Among 11 antimony-doped crystals that contain sulfur, one with a maximum gap near the Fermi level of 1.23 eV, within 0.06 eV, is wanted. The calculations are done with PBE in GPAW 26.7.0, candidate by candidate. From earlier calculations, the candidates have the following values of change in volume per atom.

```
candidate,crystal structure,defect,change in volume (%)
Na2LiSc3S6,P2/m,"Sb-doped, cell of 24 atoms",2.597
CdS,NiAs type,"Sb-doped, cell of 36 atoms",1.357
CdSO4,Pmn2_1,"Sb-doped, cell of 24 atoms",5.998
HfSnS4,Imma,"Sb-doped, cell of 24 atoms",12.595
Cd2HgS3,Imm2,"Sb-doped, cell of 30 atoms",2.111
Ge3TeSeS,Cm,"Sb-doped, cell of 24 atoms",0.289
Pb2SeS,R-3m,"Sb-doped, cell of 28 atoms",0.104
ZnS,P6_3mc,"Sb-doped, cell of 32 atoms",3.242
Sr2SeS,P4/mmm,"Sb-doped, cell of 32 atoms",1.679
Cs2Na2TeS,P4mm,"Sb-doped, cell of 24 atoms",4.627
MgPb2SeS2,Immm,"Sb-doped, cell of 30 atoms",1.420
```

In earlier results for antimony-doped crystals that contain sulfur, the change in volume per atom and the maximum gap near the Fermi level mostly rise together, so a larger change in volume per atom points to a larger maximum gap near the Fermi level. This guides the choice.

The search starts with Sb-doped Cd2HgS3, which gives 0.22 eV.

The value falls short of the target, so we go to a larger change in volume per atom. For Sb-doped CdSO4 (change in volume per atom 5.998 %), the result is 3.12 eV.

Drawing a straight line through the previous two points, the target should be near a change in volume per atom of 3.465 %. The nearest remaining candidate is Sb-doped ZnS, at 3.242 %, which gives 1.20 eV.

That is close enough to 1.23 eV, and the search among the crystals is complete.